### Which of the crystals that contain phosphorus has the wanted elastic constant C33

The goal is to find which of 14 crystals that contain phosphorus has an elastic constant C33 of 98 GPa, within 10 GPa. The elastic constant C33 is calculated with LDA in CP2K, one candidate at a time. We begin with known values. The following table gives the formation energy of each candidate from earlier calculations.

| candidate | structure | formation energy (eV/atom) |
|---|---|---|
| BPS4 | I-4 | -0.442 |
| Al5As2P3 | I-4m2 | -0.575 |
| Al3AsP2 | P3m1 | -0.585 |
| Zn2GaPN4 | I-4 | -0.781 |
| ZrTiCo2P2 | P-4m2 | -1.086 |
| Al2GaAs2P | I-4m2 | -0.480 |
| Al4SbAsP2 | P-42m | -0.443 |
| Zn2PCl | P-6m2 | -0.345 |
| Ga2PN | P-4m2 | -0.419 |
| In4AsP3 | I-42m | -0.216 |
| AlIn2AsP2 | I-4m2 | -0.331 |
| GaInP2 | P3m1 | -0.279 |
| Al3P2N | P3m1 | -0.711 |
| BP | wurtzite | -0.465 |

Among crystals that contain phosphorus, a higher formation energy mostly goes with a lower elastic constant C33. This is known from earlier results. It helps us choose the next candidate.

For the first run, I chose BP. Its calculated elastic constant C33 is 480 GPa.

Since the value is too high, the search moves to a higher formation energy. The next candidate is In4AsP3, with -0.216 eV/atom. It gives 96 GPa.

The target of 98 GPa is met within the tolerance. The search over crystals took two runs.